The target is an effective electron mass of 0.44 mₑ, within 0.02 mₑ. The candidates are 11 crystals of space group C2/c that contain oxygen. They are calculated one after the other with PBE in Quantum ESPRESSO 7.5.

Earlier calculations give the minimum direct gap for each candidate. The values are listed below.

| candidate | minimum direct gap (eV) |
|---|---|
| LiTaO3 | 4.3 |
| Li2ZrO3 | 3.9 |
| Zn3As2O8 | 2.4 |
| Zn3P2O8 | 3.5 |
| MgH2SeO5 | 3.5 |
| NaMgBO3 | 3.6 |
| Cu2PbO2 | 0.8 |
| Ag3PO4 | 0.9 |
| Li2HfO3 | 4.5 |
| Zn3Sb2O8 | 1.5 |
| K2GeO3 | 2.6 |

Earlier results for crystals of space group C2/c that contain oxygen show that a larger minimum direct gap mostly goes with a larger effective electron mass. This guides the choice among these candidates.

1. Li2ZrO3 is calculated first and gives 0.77 mₑ.
2. Too high. Next comes Zn3P2O8, whose minimum direct gap is smaller at 3.5 eV. Its result is 0.45 mₑ.

The search ends with Zn3P2O8, at 0.45 mₑ, after two runs.